For Ge2Sn2SeS3 (Pm), I want the pressure that puts the density at 5.61 g/cm³, within 0.03 g/cm³. The runs use PBEsol in GPAW 26.7.0. My calculations cover 0, 2, 4 and 6 GPa and nothing else.

The first run, at 0 GPa, gives 5.23 g/cm³. The last result was too low. Since pressure raises the density, the target lies toward 2 GPa, and that run gave 5.44 g/cm³.

From a straight line through the last two points, the target should lie at about 3.6 GPa. The closest setting I can use is 4 GPa, and it gives 5.60 g/cm³. This is within the tolerance, so I stopped after three runs.